### Looking for the right band gap among crystals of space group I-4m2

Out of 9 crystals of space group I-4m2, which one has a band gap of 0.78 eV, within 0.03 eV? We calculate band gap one candidate at a time with r2SCAN+D3(BJ) in GPAW. All structures had already been relaxed with PBE before these calculations.

For guidance, this is the known mean atomic mass of each candidate:

| candidate | mean atomic mass (u) |
|---|---|
| Ga3Sb2P | 81 |
| Ga3SbAs2 | 80 |
| GaIn2As2P | 80 |
| AlGa2SbP2 | 58 |
| AlIn2As2P | 73 |
| AlGa2As3 | 65 |
| Ga3BiAs2 | 95 |
| Al2GaP2N | 33 |
| AlGa2SbAs2 | 73 |

So to pick the next candidate, we lean on what earlier results show for crystals of space group I-4m2: those with a higher mean atomic mass mostly have a smaller band gap. Our first calculation is for Ga3BiAs2, and it gives 0.00 eV. Too low. Next is AlGa2SbP2, whose mean atomic mass is lower at 58 u, and it gives 0.79 eV. This one meets the target of 0.78 eV within the tolerance, which makes it the crystal we were after.